Selection from crystals of space group P-6m2 by mean nearest-neighbour distance

The task is to find, among 9 crystals of space group P-6m2, a crystal with a mean nearest-neighbour distance of 2.213 Å, within 0.040 Å. Candidates are calculated one at a time with PET-MAD-S 1.6 in UPET.

Known values of mean atomic mass for all candidates are given below.

\begin{tabular}{lr}
\hline
candidate & mean atomic mass (u) \\
\hline
MgHfHg6 & 175.79 \\
InTl3C3 & 109.14 \\
KZrPBr2 & 64.22 \\
Nb2SeS & 74.21 \\
KCaCO3F & 22.60 \\
Ba2Ag2BiP & 121.73 \\
NbW2CN2 & 83.44 \\
V2SiS2N2 & 31.73 \\
HfInN2F & 68.06 \\
\hline
\end{tabular}

In earlier results for crystals of space group P-6m2, the mean nearest-neighbour distance is mostly larger when the mean atomic mass is higher. This relation is used to select the next candidate. For KCaCO3F, the first candidate, the mean nearest-neighbour distance comes out as 1.767 Å. Too low. Moving to a higher mean atomic mass, the next candidate is HfInN2F (68.06 u), with a result of 2.113 Å. From a straight line through the last two results, the target corresponds to a mean atomic mass of about 81.20 u. The nearest candidate left is NbW2CN2, with 83.44 u. It gives 2.195 Å. This lies inside the tolerance, which identifies this crystal as the one sought.